### Search over share of Ba replaced by Sr for a chosen formation energy of Ba2S3 (I4_1md)

At which share of Ba replaced by Sr does the formation energy of Ba2S3 (I4_1md) come to -1.6855 eV/atom, within 0.0060 eV/atom? Calculations with PBEsol in VASP 6.6.1 answer this. No values are stored for settings other than 0, 25, 50, 75 and 100 %.

A first calculation at 0 % yields -1.7199 eV/atom. With the first run at an extreme setting and a result below the target, there is no room to go further out. The search continues with 25 % and obtains -1.7016 eV/atom. A straight line through the last two runs reaches the target at about 47 %. The nearest available setting is 50 %, which gives -1.6715 eV/atom. Although the target of -1.6855 eV/atom lies between the results for 25 % and 50 %, no available setting reaches it within the tolerance. These two settings are neighbours. The closest result belongs to 50 %, at -1.6715 eV/atom, and interpolating linearly gives about 38 % for the target.

In the order in which they were made, the runs described above are as follows.

| share replaced (%) | formation energy (eV/atom) |
|---|---|
| 0 | -1.7199 |
| 25 | -1.7016 |
| 50 | -1.6715 |